This section follows a search among 11 crystals of space group R3m for a longitudinal speed of sound of 6.66 km/s, within 0.10 km/s, in which the candidates are calculated one at a time with MACE-MPA-0 in MACE.

The mean atomic mass is already known for every candidate and is listed in the table below.

```
candidate    mean atomic mass (u)
SrHfO2                      74.53
Cu4PbP10                    51.41
ZrHf4C4O                    86.92
Al3Ga2AsP4                  41.92
ZnGaIn3CdO8                 51.43
Ga5As4P                     67.93
MgScGaO4                    29.00
Al2CuAg                     56.34
Zn4CdHg3Se8                100.47
Zn3CdSe2S2                  66.33
AlGaSbAs                    73.35
```

Earlier results for crystals of space group R3m show that those with a higher mean atomic mass mostly have a lower longitudinal speed of sound. This guides the choice among the candidates.

A first calculation, for Zn3CdSe2S2, gives 4.33 km/s.

The value is below the target, and the next candidate is therefore MgScGaO4, whose mean atomic mass of 29.00 u is lower. Its result is 7.57 km/s.

Taking the last two results as lying on a straight line, one expects the target near a mean atomic mass of 39.48 u. We therefore calculate Al3Ga2AsP4, whose mean atomic mass of 41.92 u is the closest left, and obtain 6.63 km/s.

With this value inside the tolerance, the crystal in question has been found.